Exercise: which of 10 crystals of three elements has a density of states near the Fermi level of 0.52 states/eV per atom, within 0.01 states/eV per atom? The density of states near the Fermi level is calculated one candidate at a time with PBE in CP2K 2026.2. Before the calculations, each structure was relaxed using r2SCAN+D3(BJ). For all candidates, the mean atomic mass is available beforehand:

<table>
<tr><th>candidate</th><th>structure</th><th>mean atomic mass (u)</th></tr>
<tr><td>TaPtS4</td><td>P2/m</td><td>84.0</td></tr>
<tr><td>NbPtTe4</td><td>P2/m</td><td>133.1</td></tr>
<tr><td>TaSnS4</td><td>P2/m</td><td>71.3</td></tr>
<tr><td>ReSeS</td><td>P-3m1</td><td>99.1</td></tr>
<tr><td>TaPtSe4</td><td>P2/m</td><td>115.3</td></tr>
<tr><td>ZrTaSe4</td><td>P2/m</td><td>98.0</td></tr>
<tr><td>Sn2CS2</td><td>I4/mmm</td><td>62.7</td></tr>
<tr><td>NbPtSe4</td><td>P2/m</td><td>100.6</td></tr>
<tr><td>TaSnSe4</td><td>P2/m</td><td>102.6</td></tr>
<tr><td>ZrTaS4</td><td>P2/m</td><td>66.7</td></tr>
</table>

Among crystals of three elements, a higher mean atomic mass mostly goes with a higher density of states near the Fermi level, according to earlier results. The search uses this rule. The first candidate is ZrTaSe4. Its density of states near the Fermi level comes out as 0.38 states/eV per atom. The result is below target, so a higher mean atomic mass is called for. TaPtSe4 has 115.3 u and comes out at 0.52 states/eV per atom. This crystal is the one sought, and the search ends.